This search aims to find which of 11 crystals of space group P4/mmm reaches a maximum zone-centre phonon frequency without LO shift of 628.1 cm⁻¹, to within 9.0 cm⁻¹. The calculations use HSE06 in the unnamed plane-wave code, one crystal after another.

For every candidate, the mean nearest-neighbour distance is known from previous calculations, as the following table shows.

```
candidate  mean nearest-neighbour distance (Å)
Al3NiAg2                                  2.64
TiAlAg2                                   2.80
Y3Zn2Cu                                   3.06
In2Ni                                     2.67
Ti2AlMo                                   2.72
NbCu6Mo                                   2.55
La2CdCu                                   3.24
HfNbMo2N4                                 2.16
AlRu3W2                                   2.62
In4CoPd                                   2.68
Al2CuRh3                                  2.53
```

Past results for crystals of space group P4/mmm suggest that a larger mean nearest-neighbour distance mostly comes with a lower maximum zone-centre phonon frequency without LO shift. The search leans on that tendency when picking candidates. For TiAlAg2, the first crystal tried, the result is 232.7 cm⁻¹. That is too low, so the next candidate should have a smaller mean nearest-neighbour distance: HfNbMo2N4, with 2.16 Å. It gives 630.0 cm⁻¹. With that, the target of 628.1 cm⁻¹ is met within the tolerance, and the search has found its crystal after two runs.